This section identifies which of 12 crystals of three elements has an elastic constant C12 of 147.21 GPa, within 5.00 GPa. We calculated candidates one by one with PET-OMAD-S in UPET. For each candidate, the volume per atom is known from earlier calculations, as shown in the following table.

| candidate | structure | volume per atom (Å³) |
|---|---|---|
| Si3Ge2Sn3 | R3m | 25.850 |
| NbCu3S4 | P-43m | 19.947 |
| Ga2BP3 | P3m1 | 17.075 |
| CdSnSb2 | I-42d | 34.235 |
| CdHg2Te3 | I-4m2 | 34.516 |
| AlMo3C2 | P6_3/mmc | 12.105 |
| Cu2TeS | P3m1 | 20.185 |
| LiLa2Rh2 | P4/mbm | 22.234 |
| AlInBi2 | R-3m | 27.657 |
| GaInO3 | R3c | 11.057 |
| Zn4HgTe5 | R3m | 29.274 |
| ZrTi4N5 | R-3m | 9.772 |

We guided the choice by a trend seen in earlier results for crystals of three elements. Those with a larger volume per atom mostly show a lower elastic constant C12.

For NbCu3S4, the first candidate, the elastic constant C12 is 16.26 GPa. The result falls short of the target. ZrTi4N5, with its smaller volume per atom of 9.772 Å³, gives 144.57 GPa. The target is met by ZrTi4N5, at 144.57 GPa.